Search among crystals that contain aluminium for a target formation energy

Among 11 crystals that contain aluminium, one with a formation energy of -1.733 eV/atom, within 0.100 eV/atom, was sought. Each candidate was calculated in turn with PBE+U in VASP 6.6.1. Values of the volume per atom from earlier calculations are given below for all candidates.

<table>
<tr><th>candidate</th><th>structure</th><th>volume per atom (Å³)</th></tr>
<tr><td>Mg4AlFeO7</td><td>P6_3/mmc</td><td>11.31</td></tr>
<tr><td>BaAlNiF7</td><td>C2/c</td><td>13.61</td></tr>
<tr><td>Al6Co2B4O17</td><td>Cm</td><td>11.37</td></tr>
<tr><td>CrAl7Bi4O18</td><td>P2</td><td>12.54</td></tr>
<tr><td>Al2Fe2Bi2O9</td><td>Pbam</td><td>13.42</td></tr>
<tr><td>Eu3Al3Ga2</td><td>P6_3/mmc</td><td>24.76</td></tr>
<tr><td>EuZn2AlPd2</td><td>P6/mmm</td><td>18.75</td></tr>
<tr><td>GdAlPb</td><td>Cmcm</td><td>25.84</td></tr>
<tr><td>Lu3VAl5O14</td><td>P321</td><td>11.22</td></tr>
<tr><td>Cs2Cr2Al2O7</td><td>Imm2</td><td>19.45</td></tr>
<tr><td>EuAl2S4</td><td>Cccm</td><td>23.80</td></tr>
</table>

Earlier results for crystals that contain aluminium showed that those with a larger volume per atom mostly had a higher formation energy. This guided the choice of candidates.

GdAlPb came first and gave a formation energy of -0.237 eV/atom.

The result was too high. Next came Cs2Cr2Al2O7, with a smaller volume per atom of 19.45 Å³, which gave -2.265 eV/atom.

Since the value fell short of the target, EuAl2S4, with its larger volume per atom of 23.80 Å³, was taken next, giving -1.732 eV/atom.

Its result matched -1.733 eV/atom within the tolerance, which made it the crystal looked for.